At which strain along [110] under uniaxial stress does the Poisson's ratio of AlAs (zinc blende) reach 0.263, within 0.001? We answer this with PBEsol calculations in Quantum ESPRESSO 7.5. The choice is limited to -3, -1.5, 0, +1.5 and +3 %, the only settings at which runs can be made.

We start at +3 % and get 0.258. The first result, taken at an end of the range, was too low. That leaves settings on one side only, so we go on with 0 %, which yields 0.269.

Draw a straight line through the last two results: it hits the target near +1.6 %. The nearest setting we can use is +1.5 %, and it gives 0.263. This meets the target within the tolerance, and the search ends.